**A target maximum zone-centre phonon frequency without LO shift among crystals of space group R32**

Which of 14 crystals of space group R32 has a maximum zone-centre phonon frequency without LO shift of 878.1 cm⁻¹, within 5.0 cm⁻¹? We calculate the maximum zone-centre phonon frequency without LO shift candidate by candidate with rigid-ion Morse in LAMMPS. Before the search starts, we list the mean nearest-neighbour distance of each candidate from earlier calculations.

```
candidate      mean nearest-neighbour distance (Å)
ZnSiO3                                      1.8530
BaSc2ZrO6                                   2.1103
ZnSnO3                                      2.0206
BaSc2TiO6                                   1.9985
CaZrAl2O6                                   1.9437
BaZrAl2O6                                   2.0010
AlFeO3                                      1.8641
MgAl2SnO6                                   1.9139
SrSc2TiO6                                   1.9838
SrAl2SnO6                                   1.9670
BaAl2SnO6                                   1.9800
BaSc2SnO6                                   2.0720
SrZrFe2O6                                   2.0343
Ca6Ti2ZnCoO12                               2.0641
```

Among crystals of space group R32, a larger mean nearest-neighbour distance has mostly gone together with a lower maximum zone-centre phonon frequency without LO shift in earlier results, and the search makes use of this. Candidate one is SrZrFe2O6, which yields 847.9 cm⁻¹. Too low. Next comes BaAl2SnO6, with a smaller mean nearest-neighbour distance of 1.9800 Å. We obtain 847.5 cm⁻¹. Against the rule of thumb, BaAl2SnO6 takes us further from the target, so the mean nearest-neighbour distance alone does not decide. The search goes on. To raise the result, we pick MgAl2SnO6, whose mean nearest-neighbour distance is smaller at 1.9139 Å. The calculation gives 878.5 cm⁻¹. This crystal matches the target of 878.1 cm⁻¹, and the search stops after three runs.